### Finding the strain along [11-20] under uniaxial stress for a target transverse strain in AlIn2N3 (P-3m1)

The goal is a transverse strain of 0.7 % for AlIn2N3 (P-3m1), within 0.1 %. The setting varied is the strain along [11-20] under uniaxial stress. Calculations use PBEsol in VASP. Calculations are restricted to the settings -2.4, -1.2, +1.2 and +2.4 %.

A first calculation is made at +2.4 %. It returns −0.6 %.

The current value is too low. It is known that a crystal that is stretched in one direction usually shrinks across it. The search therefore moves to −1.2 %, which gives 0.3 %.

The last two results define a straight line. This line meets the target at about −2.8 %. The next run uses the nearest setting, −2.4 %, and gives 0.7 %.

This value lies within the tolerance. The search is complete after three runs.